We search among 10 crystals of two elements for a crystal with a density of 7.5 g/cm³, within 0.2 g/cm³. We calculate the density for one candidate at a time with PBEsol in the unnamed code.

The candidates and their known mean atomic mass are as follows.

```
candidate,structure,mean atomic mass (u)
Si3Sn,Fmm2,50.7
LaCl3,P6_3/m,61.3
CrB4,Immm,19.0
AlRu,P3m1,64.0
CaC2,I4/mmm,21.4
NbGa3,I4/mmm,75.5
FeCu3,Cu3Au type,61.6
ZrCu2,Cmcm,72.8
TiCo2,P6_3/mmc,55.2
Si4C,C2/m,24.9
```

The choice follows a trend from earlier results: among crystals of two elements, a higher mean atomic mass mostly comes with a higher density. The first candidate is ZrCu2, whose density comes out at 8.0 g/cm³. Since the result is too high, the next candidate has a lower mean atomic mass. AlRu (64.0 u) gives 7.5 g/cm³. This makes it the crystal sought, and the search stops here.